**Finding the biaxial strain in the (001) plane that gives Hf6TaNbC8 (C2/m) its wanted mean nearest-neighbour distance**

Calculations with r2SCAN in VASP tell us at which biaxial strain in the (001) plane the mean nearest-neighbour distance of Hf6TaNbC8 (C2/m) equals 2.219 Å within 0.003 Å. The available runs use -4.5, -3, -1.5 and 0 %, and nothing lies in between.

A first run at 0 % returns 2.282 Å. At this point the value is too high. The next run uses -3 %, because stretching a crystal usually moves its atoms apart, and it gives 2.240 Å. A linear estimate gives about -4.5 %. Since -4.5 % is the nearest available setting, we run it and get 2.220 Å. The result falls within the tolerance, which completes the search.